## TiGe2 (Fddd): dependence of the density of states near the Fermi level on thickness of a film with (001) faces

The aim is to find the thickness of a film with (001) faces at which the density of states near the Fermi level of TiGe2 (Fddd) equals 0.760 states/eV per atom to within 0.020 states/eV per atom. Calculations were performed with LDA in GPAW 26.7.0. Prior to these calculations, the crystal structures were relaxed with r2SCAN. Calculations are available only at 6.5, 8.7, 10.9 and 13.1 Å.

Starting at 13.1 Å, the calculation gives 0.719 states/eV per atom.

An end setting was used first and its value is too low. Only one side is left to search, and 8.7 Å comes next, with 0.927 states/eV per atom.

With the target between the values at 8.7 Å and 13.1 Å, the next setting is 10.9 Å. The result is 0.766 states/eV per atom.

The deviation from the target of 0.760 states/eV per atom is within the tolerance, and the search ends after three runs.